Pressure needed for a chosen density in SrAgOF (P4/nmm)

Goal: find the pressure that gives SrAgOF (P4/nmm) a density of 6.3 g/cm³, to within 0.1 g/cm³. Each run is a PET-OMat-S calculation in UPET. Calculations exist for 0, 2, 4 and 8 GPa and for no other settings.

A first calculation at 0 GPa returns 6.0 g/cm³. So far the result is too low. We know that pressure raises the density. This points to 2 GPa, which gives 6.1 g/cm³. Still short of the target. We go on to 8 GPa, which gives 6.5 g/cm³. The linear estimate is about 5.0 GPa. We use 4 GPa, the nearest setting, and obtain 6.3 g/cm³. The result meets the tolerance. We stop here.